**Finding the biaxial strain in the (0001) plane that gives TiSiC2 (R3m) its wanted volume per atom**

The task: find the biaxial strain in the (0001) plane that gives TiSiC2 (R3m) a volume per atom of 11.73 Å³, within 0.03 Å³. We use PET-MAD-S 1.6+D3(BJ) in UPET. Only the settings -2, -1, 0, +1 and +2 % are available for a run, and the search stays within them.

The search begins at 0 %, which gives 11.54 Å³. At this point the value is too low. The next run uses +2 %, because stretching a crystal usually gives it more volume, and it gives 11.88 Å³. A straight line through the last two runs reaches the target at about +1.1 %. The nearest available setting is +1 %, and it gives 11.71 Å³. This lies within the tolerance, so the search stops after three runs.